# A worked example: strain along [001] under uniaxial stress and the minimum direct gap of NbAlO4 (Cmmm)

The task is to find the strain along [001] under uniaxial stress at which NbAlO4 (Cmmm) has a minimum direct gap of 3.620 eV. A result within 0.009 eV counts. We use HSE06@PBE in GPAW. The crystal structures were relaxed beforehand, with LDA. The available settings are 0, +1, +2 and +3 %. No values in between can be computed here.

The first run is at 0 %. It gives 3.445 eV. We started at the extreme setting. The value was too low. So we can only move in one direction, and +2 % comes next. It gives 3.568 eV. A linear estimate from the last two runs puts the target near +2.8 %. We take the closest setting we have, +3 %. The result is 3.624 eV. That is within the tolerance, so the search ends.